## Tuning the lattice parameter c of AlB5N6 (Amm2) by pressure

The study seeks the pressure at which AlB5N6 (Amm2) has a lattice parameter c of 13.7525 Å, within 0.0030 Å. We run PBE+D3(BJ) in VASP to find it. Runs are available at 0, 1.5, 3 and 4.5 GPa and at no other setting.

A first calculation at 3 GPa gives 13.7168 Å. It is known that pressure usually shortens the lattice parameters. As the present result is too low, the search continues with 0 GPa and finds 13.7536 Å.

The result lies within the tolerance, which ends the search after two runs. From an interpolation between the runs, we estimate that 0.09 GPa gives exactly 13.7525 Å.